# Selecting a crystal by density from crystals of space group P4mm that contain oxygen

This section looks among 10 crystals of space group P4mm that contain oxygen for one whose density lies within 0.2 g/cm³ of 6.4 g/cm³. Each candidate was calculated in turn with PBEsol in GPAW 26.7.0.

The following table gives the known mean atomic mass for every candidate.

```
candidate   mean atomic mass (u)
AgBiO2                        87
K2TaNbO6                      45
ScNiO3                        30
W3MoO12                       52
TiPbTeO2                      83
KTiO3                         27
HfTi2Pb3O9                    69
ZrSnO3                        52
NaTi2BiO6                     42
CoSbO3                        46
```

In earlier results for crystals of space group P4mm that contain oxygen, those with a higher mean atomic mass mostly had a higher density. I relied on this when choosing the next candidate. I began with AgBiO2, which gave 9.7 g/cm³. To bring the value down, I chose W3MoO12, whose mean atomic mass is lower at 52 u. Its result was 6.3 g/cm³. This crystal is the one that was sought, and the search ended after two runs.